### Finding a crystal with a set mean nearest-neighbour distance among crystals that contain titanium

For 10 crystals that contain titanium, rigid-ion Morse calculations in LAMMPS 22 Jul 2025 determine the mean nearest-neighbour distance one crystal at a time until one matches 1.9733 Å within 0.0100 Å. Below, we list the mean atomic mass that is already known for each candidate.

| candidate | mean atomic mass (u) |
|---|---|
| Ba2TiO4 (I4/mmm) | 55 |
| Mg2TiSiO6 (R3) | 22 |
| Ba2SrCaTi4O12 (I4/mmm) | 39 |
| TiSiO4 (P4_122) | 23 |
| Mg2TiO4 (I-42d) | 23 |
| Ba4ZrTiSn2O12 (I4/mmm) | 56 |
| SrTiAl2O6 (Imm2) | 29 |
| ZrTiO4 (I-4m2) | 34 |
| BaSrTiO4 (I4mm) | 48 |
| Li8TiO6 (R-3) | 13 |

Among crystals that contain titanium, a higher mean atomic mass mostly goes with a larger mean nearest-neighbour distance, according to earlier results. The search uses this to pick candidates.

1. We start with SrTiAl2O6, whose mean nearest-neighbour distance comes out as 1.9087 Å.
2. Since the value is too low, we move to a higher mean atomic mass and calculate ZrTiO4 (34 u), which yields 1.9748 Å.

The answer is ZrTiO4, which gives 1.9748 Å and so meets the target.